## Locating the share of Mg replaced by Be at which MgC2 (rutile) attains a prescribed band gap

This section follows a search for the share of Mg replaced by Be that gives MgC2 (rutile) a band gap of 1.72 eV, within 0.04 eV, the band gap being calculated with LDA in GPAW with local orbitals. Before these calculations were made, the structures had been relaxed with a different method, r2SCAN+rVV10. It should be kept in mind that the available settings are restricted to 0, 25, 50, 75 and 100 %, and no calculation can be performed between or beyond them.

Starting at 0 %, one obtains 2.62 eV. The search began at an end of the available settings, where the result proved too high. With every remaining option on the opposite side, the natural next step was 25 %, and it produced 2.42 eV. The change was in the right direction but fell short, and a run at 50 %, further along, gives 2.13 eV. A straight line through the last two runs reaches the target at about 85 %. The nearest available setting is 75 %, which gives 1.90 eV. The last two runs, joined by a straight line, suggest that the target is reached at about 95 %. We therefore take 100 %, the nearest setting, and obtain 1.74 eV. With this value inside the tolerance, the search comes to an end.